The task is to identify which of 13 crystals that contain zinc has an effective electron mass within 0.01 mₑ of 0.41 mₑ, calculating the effective electron mass with PBEsol in VASP 6.6.1 for one candidate at a time. All calculations used structures relaxed beforehand with PBE.

Earlier calculations already provide the band gap for each candidate. These values are:

```
candidate      structure  band gap (eV)
Zn2SiSnO6             R3           1.77
MgZnW2O8              P2           2.93
Mg2Zn2Cd2Se5S       P3m1           0.91
Sc3Zn2GaO8            Cm           2.55
MgZn2CdO4          P-42m           0.72
ZnCdSiO4            Pmma           1.01
Sc2ZnO4           spinel           2.89
Ca2MgZn3O6            R3           1.62
ScZnGaO4            Imma           2.46
MgZn2Se3            Pmm2           1.39
Mg2ZnCd3Se5S        P3m1           0.80
MgZn7O8               Pm           0.86
Mg4ZnO5             R-3m           3.14
```

Earlier results for crystals that contain zinc show that those with a larger band gap mostly have a larger effective electron mass. This guides the choice of candidates.

For MgZn2Se3, the first candidate, the effective electron mass comes out at 0.12 mₑ.

To bring the value up, Zn2SiSnO6 is chosen for its larger band gap of 1.77 eV. It yields 0.23 mₑ.

A linear estimate from the last two results points to a band gap near 2.39 eV. The closest remaining candidate is ScZnGaO4, at 2.46 eV, with 0.27 mₑ.

The result falls short of the target. Moving to a larger band gap, we take MgZnW2O8 (2.93 eV), which gives 1.59 mₑ.

Joining the last two results by a straight line gives a band gap of roughly 2.51 eV. Among those left, Sc3Zn2GaO8 is nearest at 2.55 eV. It yields 0.38 mₑ.

That is too low, so a crystal with a larger band gap comes next: Sc2ZnO4, with a band gap of 2.89 eV. It gives 0.41 mₑ.

This value matches the target of 0.41 mₑ within the tolerance, so the search ends with this crystal.